## The share of O replaced by H at which TaInO4 (P2/c) reaches a given lattice parameter a

The target is a lattice parameter a of 4.8581 Å for TaInO4 (P2/c), within 0.0040 Å. The setting to vary is the share of O replaced by H. Each run uses PBEsol in the unnamed plane-wave code. The available settings are 0, 3.12, 6.25 and 12.5 %, and no others.

First run: 12.5 %. Result: 4.9187 Å.

The first value was too high, and it came from an end setting. Only one direction is open. The next run uses 6.25 % and gives 4.8782 Å.

A straight line through the last two runs reaches the target at about 3.1 %. The nearest available setting is 3.12 %. It gives 4.8604 Å.

The result is close enough to 4.8581 Å. The search ends after three runs.

The runs are collected in the following table, in the order they were made.

| share replaced (%) | a (Å) |
|---|---|
| 12.5 | 4.9187 |
| 6.25 | 4.8782 |
| 3.12 | 4.8604 |